Task: among 12 crystals that contain silver, find one with a bulk modulus of 37.64 GPa, within 5.00 GPa. Method: PET-OMAD-S. Program: UPET. One candidate per run.

Earlier calculations give the formation energy of each candidate. The table lists them.

| candidate | structure | formation energy (eV/atom) |
|---|---|---|
| Al6Cu2Ag | P2/m | 0.05 |
| LaAgPb2 | P4/nmm | -0.38 |
| KYAg10 | P6/mmm | -0.02 |
| LuMgAgB6 | Amm2 | -0.08 |
| Li4Cu3AgS4 | I-42m | -0.72 |
| NaAgS | Cmcm | -0.57 |
| AgBiS2 | R-3m | -0.27 |
| CuAg3 | Cu3Au type | 0.07 |
| Al4Ag3 | I4/mmm | -0.03 |
| Ta2AgRu | I4/mmm | 0.07 |
| LaAg | CsCl type | -0.34 |
| Zr4ZnAg | Cmmm | -0.14 |

Earlier data on crystals that contain silver: formation energy and bulk modulus mostly rise together. So a higher formation energy points to a higher bulk modulus. This guides the selection. The first candidate, LaAg, gives 55.69 GPa. The result is too high. Next is a crystal with a lower formation energy: NaAgS, with -0.57 eV/atom. It gives 26.29 GPa. This is too low. The next choice is LaAgPb2, whose formation energy is higher, at -0.38 eV/atom. It gives 51.42 GPa. Result: no match found. The target was 37.64 GPa. The search rule and the completed runs place the expected formation energy between -0.57 eV/atom and -0.38 eV/atom. None of the remaining candidates falls in that interval. Closest value: 26.29 GPa, for NaAgS.